### Choice of the pressure for a wanted volume per atom in Li4CuAsF3 (P6/mmm)

The pressure is sought at which the volume per atom of Li4CuAsF3 (P6/mmm) reaches 11.8 Å³, within 0.1 Å³. This is answered by calculations with PBEsol in VASP. Calculations can be carried out at 0, 1.5, 3 and 4.5 GPa, and at no other settings.

The search is started at 0 GPa. The result is 12.6 Å³.

The present value is too high. The side to search is set by a known relation: pressure lowers the volume per atom. Accordingly 1.5 GPa is used. It yields 12.2 Å³.

A straight line through the last two runs reaches the target at about 3.0 GPa. The nearest available setting is 3 GPa. It gives 11.8 Å³.

The target of 11.8 Å³ is therefore reached within the tolerance. The search stops here.

The table below lists each run from the text above. The order is that in which the runs were made.

| pressure (GPa) | volume per atom (Å³) |
|---|---|
| 0 | 12.6 |
| 1.5 | 12.2 |
| 3 | 11.8 |